### Search among crystals that contain nitrogen for a given density

Task: among 11 crystals that contain nitrogen, find one with a density of 7.132 g/cm³, within 0.300 g/cm³. Method: PBEsol. Program: VASP. One candidate per run.

The table gives the known mean atomic mass of each candidate.

| candidate | mean atomic mass (u) |
|---|---|
| AlIn5N6 (Cm) | 57.09 |
| Y2InN3 (I4/mmm) | 55.78 |
| ZrTi2NbN4 (Cmmm) | 41.99 |
| Ru4N3 (I4/mmm) | 63.76 |
| HfTi3CN (Amm2) | 58.02 |
| Sc2AlGaN4 (Cm) | 30.33 |
| AlMoN2 (Pmma) | 37.74 |
| GaSb4N5 (R3m) | 62.68 |
| Ta2VCN2 (P3m1) | 75.48 |
| Au4NCl (I-4m2) | 139.56 |
| Zr2Hf3NO4 (R3m) | 79.59 |

The choice uses a trend seen before in crystals that contain nitrogen. Crystals of this kind with a higher mean atomic mass mostly have a higher density.

First candidate: ZrTi2NbN4. Its density comes out at 6.764 g/cm³.

The result is too low. Next is a crystal with a higher mean atomic mass: Y2InN3, with 55.78 u. It gives 6.712 g/cm³.

This step went away from the target, although the rule of thumb said otherwise. So the mean atomic mass does not explain everything. Y2InN3 is set aside, and the search continues. A crystal with a higher mean atomic mass is required because the result lies below the target. HfTi3CN, with a mean atomic mass of 58.02 u, is calculated next and gives 7.293 g/cm³.

This is the crystal we were looking for. No further candidate is needed.